**A search of crystals that contain gallium for a given band gap**

Target: a band gap of 1.52 eV, within 0.10 eV, among 15 crystals that contain gallium. Method: SCAN in GPAW 26.7.0, one candidate per run. Before these calculations, the crystal structures had been relaxed with PBE. As a guide, the mean atomic mass of each candidate, already known, is listed in the following table.

```
candidate   structure  mean atomic mass (u)
AlGaIn2As4      P-42m                 78.25
Sc2GaPt       Heusler                 88.68
CaAl2Ga2O7        P-1                 28.79
GaInSbAs         P3m1                 95.31
CaGa4O7          C2/c                 35.91
GaInP2           P3m1                 61.62
Ga3SbAs2         P3m1                 80.13
Ga5InN6            Cm                 45.62
Ga10SbAsP8         Pm                 57.09
Ga2InBiAs2       P3m1                102.18
Al2Ga3As5        Imm2                 63.77
Mn2GaAg4Pb       R-3m                102.28
AlGa2As2P       I-4m2                 57.87
Ta6GaGe          Pm-3                153.51
AlGaSbN            Pc                 58.12
```

Earlier results for crystals that contain gallium show that those with a higher mean atomic mass mostly have a smaller band gap. This guides the choice of the next candidate.

Candidate 1 is CaGa4O7, giving 3.01 eV. The result lies above the target, which points to a higher mean atomic mass. The next candidate is AlGaIn2As4, with 78.25 u, and it gives 0.33 eV. A linear estimate from the last two results places the target near a mean atomic mass of 59.45 u. The closest remaining candidate is AlGaSbN, with 58.12 u, which yields 0.00 eV. This runs against the rule of thumb: the result for AlGaSbN lies further from the target. The mean atomic mass is therefore not the only thing that matters, and the search proceeds. Because the last result falls short of the target, Ga10SbAsP8 is taken next for its lower mean atomic mass of 57.09 u. Its result is 0.57 eV. The value is too low. We move to a lower mean atomic mass and take Ga5InN6 (45.62 u), which gives 1.47 eV. This value satisfies the tolerance, and the search among the crystals stops with this one.